### A target effective electron mass among crystals that contain mercury

Which of 15 crystals that contain mercury has an effective electron mass of 0.99 mₑ, within 0.04 mₑ, is settled here by calculating the candidates one after another with PBEsol in VASP. Listed in the following table is the band gap of each candidate, as obtained in earlier calculations.

```
candidate     structure  band gap (eV)
Ba2CdHgS4        Pmn2_1          1.384
Zn2HgTe3          I-4m2          0.393
Zn2BeHgTe4           Pm          0.815
KHgSe              C2/m          0.654
Ba2Ga2HgO6         R-3m          0.634
Ag2HgSiTe3S          Cm          0.313
HgSiO3             C2/m          0.520
BeCd2HgTe4         Pmm2          0.587
Mg3Hg3SeS5         P31m          0.625
Mg5HgSe2S4         P3m1          1.206
Zn2HgSe2S          Imm2          0.370
CdAg2HgAs2S6         P1          1.232
Ba2MgHgO4        P4/mmm          0.732
MgCd3HgS5           R3m          0.657
CsHgAs3O6            R3          1.509
```

Among crystals that contain mercury, a larger band gap has mostly gone with a larger effective electron mass in earlier results, and the choice of candidates follows this. The first candidate is KHgSe, with an effective electron mass of 0.24 mₑ. To bring the value up, the next candidate is CsHgAs3O6, whose band gap is larger at 1.509 eV. The result is 1.01 mₑ. With this result inside the tolerance, the search among crystals ends after two runs.